# Searching crystals of space group P6_3mc for a chosen volume per atom

Which of 14 crystals of space group P6_3mc has a volume per atom of 24.3 Å³, within 1.0 Å³? We calculate the volume per atom for one candidate at a time with PBEsol in VASP 6.6.1.

The mean atomic mass of every candidate is known in advance. It is listed below.

```
candidate,mean atomic mass (u)
AlTlCO,64.84
LuCuSn,119.08
KHgSb,120.48
BeAgSb,79.55
Ga4SbP3,61.70
RbCdI3,115.72
TiSiC2,24.99
ZrTiC2,40.78
Ga4SbAs3,78.18
Al5AsC3,27.32
Al2CuIr,77.43
VInC2,47.45
Ga4SbN3,55.33
LaCdGe,107.98
```

A guide for crystals of space group P6_3mc: when the mean atomic mass is higher, the volume per atom is mostly larger. Earlier results show this. The first calculation, for TiSiC2, gives a volume per atom of 11.6 Å³. That is too low. So we take a crystal with a higher mean atomic mass: AlTlCO, at 64.84 u. It gives 13.3 Å³. This lies below the target. We move to a higher mean atomic mass and pick LaCdGe (107.98 u). It gives 24.7 Å³. That matches the target of 24.3 Å³. The search ends here.